The question here is which of 17 crystals that contain oxygen reaches a band gap of 5.01 eV, give or take 0.10 eV. We calculated the band gap one candidate at a time, using PBE0@PBE in GPAW 26.7.0. The geometries were relaxed first, using PBEsol, and then kept fixed for these calculations.

For every candidate the mean atomic mass is already known, and we list it here.

```json
[
  {"candidate": "Al2Ga3Bi3O12", "structure": "R3", "mean atomic mass (u)": 54.10},
  {"candidate": "Ba2CdO3", "structure": "C2/c", "mean atomic mass (u)": 72.51},
  {"candidate": "Li3AlGa2SO5", "structure": "P1", "mean atomic mass (u)": 24.94},
  {"candidate": "SiCO4", "structure": "C222_1", "mean atomic mass (u)": 17.35},
  {"candidate": "SnSiO4", "structure": "Pnc2", "mean atomic mass (u)": 35.13},
  {"candidate": "Nb2PbO6", "structure": "R3", "mean atomic mass (u)": 54.33},
  {"candidate": "SiGeSnPbO8", "structure": "P2", "mean atomic mass (u)": 46.22},
  {"candidate": "MgZnO2", "structure": "R-3m", "mean atomic mass (u)": 30.42},
  {"candidate": "Li4GeO4", "structure": "Cmcm", "mean atomic mass (u)": 18.27},
  {"candidate": "HfSnO4", "structure": "Cmmm", "mean atomic mass (u)": 60.20},
  {"candidate": "LaAlO3", "structure": "R-3c", "mean atomic mass (u)": 42.78},
  {"candidate": "CaSnB2O6", "structure": "R-3", "mean atomic mass (u)": 27.64},
  {"candidate": "MgZnO2", "structure": "Pmmm", "mean atomic mass (u)": 30.42},
  {"candidate": "SrZrGa2O6", "structure": "R32", "mean atomic mass (u)": 41.43},
  {"candidate": "Ga3InO6", "structure": "Cm", "mean atomic mass (u)": 42.00},
  {"candidate": "Al2Ga5BiO12", "structure": "R3", "mean atomic mass (u)": 40.18},
  {"candidate": "SiGeO4", "structure": "F-43m", "mean atomic mass (u)": 27.45}
]
```

For crystals that contain oxygen, a higher mean atomic mass usually goes along with a smaller band gap, based on earlier results. This helped us choose the next candidate.

The first candidate is SiGeSnPbO8, and its band gap comes out as 3.22 eV.

The result is too low. CaSnB2O6, with a mean atomic mass of 27.64 u, is a candidate with a lower mean atomic mass, and it gives 6.59 eV.

Following a straight line through the last two points, the target should be at a mean atomic mass of roughly 36.35 u. SnSiO4 (35.13 u) is the closest remaining candidate, and it gives 5.03 eV.

Since this is within the tolerance of the target, we can stop here.